This search covers 12 films with (100) faces that contain oxygen. The aim is a band gap of 3.2 eV, within 0.1 eV, calculated with PBE in SIESTA, one crystal after another.

Earlier calculations give the mean nearest-neighbour distance for each candidate, listed in the table below.

| candidate | crystal structure | film | mean nearest-neighbour distance (Å) |
|---|---|---|---|
| Zr3Ti2O10(100) | – | 9 Å, Ti at the surface | 1.980 |
| GeO2(100) | P4_12_12 | 5.0 Å | 1.801 |
| Ba6Sr4Pd5O15(100) | – | 10 Å, Sr at the surface | 2.210 |
| Ba6Pd5Pb4O15(100) | – | 10 Å, Pb at the surface | 2.213 |
| ZnSnO3(100) | C2/m | 12.6 Å | 1.992 |
| Ru5S2O8(100) | – | 11 Å, S at the surface | 1.988 |
| ZrO2(100) | P4_2/nmc | 9.0 Å | 2.071 |
| Zr3Hf2O10(100) | – | 9 Å, Hf at the surface | 2.065 |
| HfO2(100) | P4_2/nmc | 5.3 Å | 2.068 |
| ZrTiO4(100) | Pmma | 3.9 Å | 1.908 |
| MgZn2O3(100) | C2 | 9.7 Å | 1.960 |
| HfTiO4(100) | – | 8 Å, O at the surface | 1.911 |

Earlier results for films with (100) faces that contain oxygen show that those with a larger mean nearest-neighbour distance mostly have a smaller band gap. This guides the choice of candidates.

We start with ZrO2(100) and get 2.8 eV. Since the value is too low, we try Zr3Hf2O10(100), which has a smaller mean nearest-neighbour distance (2.065 Å). Result: 3.1 eV. That settles it. This crystal is the one sought, found after two runs.